The mean nearest-neighbour distance of Sc2ZnSnO6 (P-6m2) is to be brought to 1.9747 Å, within 0.0010 Å, by choosing the pressure. Rigid-ion Morse calculations in LAMMPS 22 Jul 2025 are used. The possible settings are 0, 2, 4 and 8 GPa. Values between them were not calculated.

The first run is made at 4 GPa. The result is 1.9864 Å.

The result so far was too high. Since pressure usually brings the atoms closer together, the next run used 8 GPa. It gave 1.9741 Å. The value is within the tolerance of the target, so the search stopped.